Searching among crystals that contain silver for a given elastic constant C12

In this exercise, the elastic constant C12 of 13 crystals that contain silver is calculated candidate by candidate with PET-OMat-S in UPET 0.3.1, until one is found at 128 GPa within 5 GPa. Earlier calculations provide the formation energy for every candidate. These values are collected below.

```
candidate   structure  formation energy (eV/atom)
In3Ag5          P-3m1                        0.04
CuAgPt           P3m1                       -0.05
Co2AgSn       Heusler                        0.20
Ca2GaAgSe4      I-42m                       -1.08
EuCo3Ag2       P6/mmm                        0.17
CrFeCoAg        F-43m                        0.51
ScAgSe2        P4/mmm                       -0.95
CoAgSn         I4/mmm                        0.20
Ag5Bi             R32                        0.06
La2ZnAg        P4/mmm                       -0.31
LaCoAgSi2       I-4m2                       -0.46
GaAgHg2Se4      I-42m                       -0.32
NiAgRu2        P4/mmm                        0.52
```

Among crystals that contain silver, a higher formation energy has mostly gone together with a higher elastic constant C12 in earlier results. We use this tendency to choose among the candidates.

The first candidate is La2ZnAg. Its elastic constant C12 comes out as 39 GPa.

The value lies below the target, which points to a crystal with a higher formation energy. For NiAgRu2, with 0.52 eV/atom, the result is 174 GPa.

As the result is too high, we proceed to In3Ag5, whose formation energy of 0.04 eV/atom is lower. The calculation gives 51 GPa.

The result falls short of the target. We therefore turn to CrFeCoAg, whose formation energy is higher at 0.51 eV/atom, and obtain 165 GPa.

Too high a value calls for a lower formation energy. The next candidate is Ag5Bi, at 0.06 eV/atom, and it yields 59 GPa.

As the result is too low, we proceed to Co2AgSn, whose formation energy of 0.20 eV/atom is higher. The calculation gives 129 GPa.

This meets the requirement, and the search is complete after six runs.